We search for the pressure that sets the density of CaGeH2O4 (I-42d) to 3.69 g/cm³ within 0.02 g/cm³. Each run uses PBEsol in VASP. Calculations are available only at 0, 3, 6 and 9 GPa.

At 0 GPa, the first calculation yields 3.65 g/cm³.

The current result is too low. It is known that pressure raises the density. This points to 6 GPa, which yields 3.86 g/cm³.

The values at 0 GPa and 6 GPa lie on either side of the target. A run at 3 GPa in between yields 3.76 g/cm³.

No available setting meets the target. The neighbouring settings 0 GPa and 3 GPa bracket 3.69 g/cm³, but both miss the tolerance. 0 GPa comes closest and gives 3.65 g/cm³. A straight line between the two results crosses the target near 1.1 GPa.

The runs described above are collected below in the order performed.

| pressure (GPa) | density (g/cm³) |
|---|---|
| 0 | 3.65 |
| 6 | 3.86 |
| 3 | 3.76 |